A crystal with a Debye temperature of 482 K (tolerance 10 K) is sought among 14 crystals of two elements. Each candidate is calculated in turn, using SevenNet-l3i5 in SevenNet 0.13.0. Candidates and their mean atomic masses, known in advance:

```
candidate   structure  mean atomic mass (u)
AuPt7           Fm-3m                195.32
Mn4N            Pm-3m                 46.75
CuI          wurtzite                 95.22
HfO2         fluorite                 70.16
TaAs         wurtzite                127.94
VMn2         P6_3/mmc                 53.61
VN          rock salt                 32.47
RuRe5           P-62m                172.02
Cr2Ga          I4/mmm                 57.91
Hf3As2           C2/m                137.06
PdRu            P-3m1                103.75
FePt3      Cu3Au type                160.27
ZrHf          WC type                134.86
PtRu5             R32                116.74
```

Among crystals of two elements, earlier results indicate that a higher mean atomic mass mostly goes with a lower Debye temperature. The choice of candidates was guided by this.

PtRu5 is calculated first: 318 K. This is too low, so a crystal with a lower mean atomic mass is taken next: Mn4N, with 46.75 u. It gives 522 K. Linear estimate: mean atomic mass about 60.47 u. The closest remaining candidate is Cr2Ga, at 57.91 u. Result: 326 K. From a straight line through the latest two points, a mean atomic mass of about 49.03 u is expected. VMn2 (53.61 u) is calculated next: 480 K. This result meets the target of 482 K, so the crystal sought has been found, after four runs.